# A target band gap among crystals that contain potassium

Among 8 crystals that contain potassium, we look for one with a band gap of 1.89 eV within 0.09 eV. LDA calculations in CP2K 2026.2 handle one candidate after the other. The table below shows the formation energy of each candidate, as found in earlier calculations.

| candidate | structure | formation energy (eV/atom) |
|---|---|---|
| K3Na5S4 | P-43m | -1.125 |
| KLaS2 | R-3m | -2.038 |
| KTlBr2 | P-3m1 | -1.525 |
| KIn9Co2 | P6/mmm | -0.120 |
| Cs3KAg4O4 | Imm2 | -0.876 |
| K2Sn2O3 | R-3m | -1.565 |
| CsKCa2P2 | Pmmm | -0.609 |
| KAgBr2 | P4/mmm | -1.198 |

The search draws on a trend from earlier results: crystals that contain potassium with a higher formation energy mostly have a smaller band gap.

1. KTlBr2 comes first and gives a band gap of 2.95 eV.
2. That is too high, so the next candidate has a higher formation energy: CsKCa2P2, at -0.609 eV/atom. It gives 0.00 eV.
3. A linear estimate from the last two results places the target near a formation energy of -1.196 eV/atom. The closest remaining candidate is KAgBr2 (P4/mmm), at -1.198 eV/atom, which yields 0.75 eV.

The results so far and the search rule suggest that the wanted crystal should have a formation energy between -1.525 eV/atom and -1.198 eV/atom. No untried candidate falls in this range, so the search stops here. Across three runs, the closest value is 2.95 eV, for KTlBr2.